To find the strain along [001] under uniaxial stress at which LuYSi2O7 (C2) has a minimum direct gap of 4.79 eV (within 0.01 eV), calculations were run with PBE using SIESTA 5.4.2. All crystal structures in this set come from an earlier relaxation with r2SCAN. The settings covered by the runs are -1.6, -0.8, 0, +0.8 and +1.6 %. No other settings can be checked with this data.

The first setting tried is 0 %, and the result is 4.86 eV. The value is above the target, and a single run does not show the direction to take. A second run at -1.6 % gives 4.79 eV. The result is within the tolerance, so the search stops here.